Using the unnamed code with PBEsol, we looked for the strain along [001] under uniaxial stress at which Ti4C3N (Pm-3m) attains a volume per atom of 9.640 Å³, accepting results within 0.010 Å³. Runs are available at -1.5, 0, +1.5 and +3 % and at no other settings.

Our first calculation was done at 0 %. It yields 9.725 Å³.

The value so far is too high. Since stretching a crystal usually gives it more volume, the next run moved to -1.5 %, which gave 9.633 Å³. The result falls within the tolerance, so this setting is the one we keep.